Target: a density of 3.07 g/cm³ for Si3Ge (R3m), within 0.01 g/cm³. Setting: biaxial strain in the (0001) plane. Method: PBE in GPAW. Calculations are available only at -3, -1.5, 0, +1.5 and +3 %.

Run one uses +1.5 % and gives 2.99 g/cm³. So far the value is too low. The next setting is 0 %, chosen because stretching a crystal usually lowers its density. It gives 3.06 g/cm³. It matches the target of 3.07 g/cm³ within the tolerance. No further runs are needed.